Tuning the lattice parameter a of As2P5I3 (Cm) by pressure

At which pressure does the lattice parameter a of As2P5I3 (Cm) come to 13.5038 Å, within 0.0800 Å? We answer this with calculations using PBE+D3(BJ) in VASP. We restrict the calculations to the settings 0, 2, 4, 6 and 8 GPa, since the setup admits no others.

Starting at 0 GPa, we find 14.7980 Å. The current value is too high. Since pressure usually shortens the lattice parameters, the search moves to 4 GPa, which gives 13.5237 Å. This is close enough to the target of 13.5038 Å, and the protocol ends after two runs.